I want to find, among 10 crystals of space group P4/mbm, one with a mean nearest-neighbour distance of 2.0728 Å within 0.0400 Å. Each candidate is calculated separately with r2SCAN in VASP. Known in advance is the mean atomic mass of each candidate, as follows.

| candidate | mean atomic mass (u) |
|---|---|
| LaB2C2 | 36.91 |
| FeRe2B2 | 89.98 |
| YB2C2 | 26.91 |
| Li2Ga5 | 51.79 |
| SrHfO3 | 62.82 |
| LiLa2Rh2 | 98.12 |
| ScB2C2 | 18.12 |
| V3B2 | 34.89 |
| ReMoO6 | 47.27 |
| Lu2InNi2 | 116.43 |

Among crystals of space group P4/mbm, a higher mean atomic mass has mostly gone with a larger mean nearest-neighbour distance in earlier results, and this guides my choice.

I begin with LiLa2Rh2 and get a mean nearest-neighbour distance of 2.9145 Å.

The value is too high, so the next candidate is V3B2, with a lower mean atomic mass of 34.89 u. It yields 2.0829 Å.

This crystal meets the requirement, and the search ends.